The aim is to find which of 10 crystals that contain zinc has a formation energy of -0.51 eV/atom, to within 0.07 eV/atom. The formation energy is calculated for one candidate at a time with PBEsol in VASP 6.6.1.

Earlier calculations give the following mean nearest-neighbour distance for the candidates:

| candidate | mean nearest-neighbour distance (Å) |
|---|---|
| MgZnCdO3 (Imm2) | 2.02 |
| Mn6ZnInC2 (P4/mmm) | 2.06 |
| ZnBe3SeO3 (Pm) | 1.73 |
| Zn3Ga2Hg3 (Amm2) | 2.74 |
| Zn3CdTe4 (P-43m) | 2.66 |
| TiZn2Ge (P4/mmm) | 2.68 |
| Mg2Zn3SeS4 (R3m) | 2.36 |
| ZnHg2SeS2 (I-4m2) | 2.47 |
| Zn6TeSeS4 (R3) | 2.36 |
| V2Zn3Al3 (C222) | 2.59 |

Candidates are picked using a trend seen in earlier results for crystals that contain zinc, where a larger mean nearest-neighbour distance mostly goes with a higher formation energy.

The first calculation, for Mn6ZnInC2, gives a formation energy of -0.05 eV/atom.

Too high, so ZnBe3SeO3 is chosen next for its smaller mean nearest-neighbour distance of 1.73 Å. Its result is -1.84 eV/atom.

A linear estimate from the last two results points to a mean nearest-neighbour distance of roughly 1.98 Å. The closest remaining candidate is MgZnCdO3, at 2.02 Å, which gives -1.72 eV/atom.

The search ended without a match. Going by the results so far and the rule that guided the search, the wanted crystal should have a mean nearest-neighbour distance between 2.02 Å and 2.06 Å, but none of the untried candidates falls within that range. The closest result was that of Mn6ZnInC2, at -0.05 eV/atom.